Goal: find the biaxial strain in the (0001) plane at which SnPb2I6 (P-3m1) has a band gap of 1.73 eV (±0.02 eV). All runs used LDA in Quantum ESPRESSO. The structures were relaxed with rVV10 beforehand. Runs are only available at -1.5, 0, +1.5 and +3 %.

I started at +3 % and got 1.67 eV. 0 % comes next, because the first run sat at the limit of the settings and fell short, leaving only one side. It gives 1.78 eV.

A straight line through the last two runs reaches the target at about +1.4 %. The nearest available setting is +1.5 %, which gives 1.77 eV. There is no setting that hits 1.73 eV. It falls between the results of the adjacent settings +1.5 % and +3 %, both outside the tolerance. Closest: +1.5 %, with 1.77 eV. By linear interpolation the target corresponds to about +2.1 %.

The runs described above, in order:

| strain (%) | band gap (eV) |
|---|---|
| 3 | 1.67 |
| 0 | 1.78 |
| 1.5 | 1.77 |